### Finding the strain along [110] under uniaxial stress that gives ScN (rock salt) a chosen uniaxial stress

This section determines the strain along [110] under uniaxial stress that brings the uniaxial stress of ScN (rock salt) to 9.1 GPa within 1.0 GPa. The calculations use PET-MAD-S 1.6 in UPET. We can run the calculation only at -2.4, -1.2, +1.2 and +2.4 %.

At -1.2 %, the starting point, the calculation yields -5.1 GPa. So far the value is too low. Given that more stretching needs more tensile stress, the search turns to +1.2 %, where the calculation yields 4.5 GPa. The last two runs, joined by a straight line, point to roughly +2.3 %. We choose +2.4 %, the nearest available setting, and find 8.8 GPa. This meets the target 9.1 GPa within the tolerance and ends the search after three runs.